**Crystals of space group C2/m with a given mean nearest-neighbour distance**

Which of 15 crystals of space group C2/m has a mean nearest-neighbour distance of 2.7309 Å, within 0.0300 Å? The mean nearest-neighbour distance is calculated for one candidate at a time with PBE in SIESTA.

The mean atomic mass of each candidate is already known:

| candidate | mean atomic mass (u) |
|---|---|
| Cs2CuAgO2 | 78.2 |
| Hf3SiO8 | 57.6 |
| W3Mo2 | 148.7 |
| Ga2Ni3Sb2 | 79.9 |
| BaNi2As2 | 80.9 |
| Mg4ZnPd | 44.8 |
| YScN2 | 40.5 |
| GaInSe3 | 84.3 |
| HfTi2NbO8 | 41.3 |
| Cu5AuSn6 | 102.2 |
| WMo5N6 | 62.3 |
| ZrTi2MoGe4 | 71.7 |
| Na6LiAuS4 | 39.2 |
| HfTiO4 | 48.4 |
| ScGaN2 | 35.7 |

Earlier results for crystals of space group C2/m show that those with a higher mean atomic mass mostly have a larger mean nearest-neighbour distance, which guides the choice of candidates.

The first candidate, Cs2CuAgO2, gives a mean nearest-neighbour distance of 2.2759 Å. Since the value is too low, W3Mo2 follows, with its higher mean atomic mass of 148.7 u. The result is 2.7508 Å. This crystal meets the criterion, and the search concludes after two runs.